## Finding the pressure that gives SrMgSO (R3m) the volume per atom we want

So, for SrMgSO (R3m): which pressure brings its volume per atom to 16.4 Å³, to within 0.1 Å³? We'll work it out with PBE, using VASP. Keep in mind that the choices are 0, 4, 8, 12 and 16 GPa. We can't do a run at any other setting.

We start at 0 GPa and get 18.1 Å³. The value so far is too high, and we know that pressure lowers the volume per atom. That points us to 8 GPa, which gives 16.4 Å³. So we're within the tolerance, and that ends the search.